### Biaxial strain in the (001) plane as a route to a target strain normal to the plane in MgZn2O3 (Cmc2_1)

For MgZn2O3 (Cmc2_1), the aim is a strain normal to the plane of -3.173 %, within 0.300 %, and the biaxial strain in the (001) plane needed for it is sought through calculations with PBE in VASP. Runs could be performed at -3, -1.5, +1.5 and +3 % and at no other settings.

The search begins at -1.5 %, which gives 1.412 %. Here the value was too high, and a crystal that is stretched in a plane usually gets thinner across it. The next setting chosen on that basis was +1.5 %, giving -1.483 %. By a linear estimate from the last two runs, the target lies at about +3.3 %. At +3 %, the nearest setting available, the value is -3.204 %. Since this is within the tolerance of the target value, the search was complete after three runs.